# Setting the density of TiSi2 (Fddd) by adjusting the pressure

This page records a search for the pressure at which the density of TiSi2 (Fddd) comes to 4.526 g/cm³, with a tolerance of 0.020 g/cm³. All runs use PBEsol in VASP 6.6.1. We can run calculations at 0, 4, 8, 12 and 16 GPa and at no other settings.

The search begins with a run at 0 GPa, giving 4.177 g/cm³. The value so far is too low. Since pressure raises the density, the next run moves to 8 GPa, which gives 4.381 g/cm³. Drawing a straight line through the last two results puts the target at roughly 13.7 GPa. We therefore run at 12 GPa, the closest setting available, and get 4.473 g/cm³. A straight line through the last two runs reaches the target at about 14.3 GPa. The nearest available setting is 16 GPa, which gives 4.559 g/cm³. The target of 4.526 g/cm³ sits between the values for the adjacent settings 12 GPa and 16 GPa, and neither lies within the tolerance. The search therefore stops with no setting found. The best of the two is 16 GPa, at 4.559 g/cm³, and linear interpolation suggests the target would be reached at about 14.5 GPa.